Which of 10 films that contain ruthenium has an electron affinity of 4.92 eV, within 0.04 eV? We answer this by calculating the electron affinity with r2SCAN in the unnamed code, one candidate after the other.

For each candidate, the mean nearest-neighbour distance is already available from earlier calculations. The values are as follows.

```
candidate	crystal structure	film	mean nearest-neighbour distance (Å)
CaRuO3(100)	Pnma	5.5 Å	1.97
RuAs2(010)	Pnnm	12.3 Å	2.42
RuPSe(010)	P2_1/c	5.9 Å	2.31
BaRu2O6(11-20)	P-31m	5.3 Å	1.90
NbRuSb(110)	half-Heusler	4.4 Å	2.45
RuS2(001)	Pa-3	8.4 Å	2.21
RuP4(001)	P-1	18.6 Å	2.21
TiRuO4(010)	Cmmm	6.6 Å	1.88
SrRu2As2(100)	I4/mmm	4.2 Å	2.55
CaRu2O6(11-20)	P-31m	10.4 Å	1.91
```

For films that contain ruthenium, earlier results suggest that the electron affinity is mostly smaller when the mean nearest-neighbour distance is larger. The choice of candidates follows this trend.

First up is RuS2(001), with a result of 4.05 eV. Since the value is too low, we pick TiRuO4(010), whose mean nearest-neighbour distance is smaller at 1.88 Å. The calculation gives 5.71 eV. Drawing a straight line through the last two results, we expect the target near a mean nearest-neighbour distance of 2.04 Å. The closest remaining candidate is CaRuO3(100) at 1.97 Å, which gives 4.30 eV. From a straight line through the last two points, the target should lie near a mean nearest-neighbour distance of 1.93 Å. Among the remaining candidates, CaRu2O6(11-20) (1.91 Å) is closest, and it yields 5.08 eV. At this point the search has run out of useful candidates. Based on what we have computed and on the rule we followed, the wanted crystal should have its mean nearest-neighbour distance somewhere between 1.91 Å and 1.97 Å. None of the remaining candidates does. The closest we came was CaRu2O6(11-20), with 5.08 eV.